At which biaxial strain in the (0001) plane does the density of MgZn3Cd2O6 (P3m1) reach 5.908 g/cm³, within 0.010 g/cm³? Calculations with LDA in VASP answer this. Runs are possible only at -1, 0, +1 and +2 %.

At 0 %, the first run gives 5.869 g/cm³. The value so far is too low. We know that stretching a crystal usually lowers its density. So the next setting is -1 %. It gives 5.930 g/cm³. Settings -1 % and 0 % are neighbours. The target 5.908 g/cm³ lies between their results. Neither result is close enough. -1 % comes closest, with 5.930 g/cm³. On a straight line between the two, the target is reached at about -0.6 %.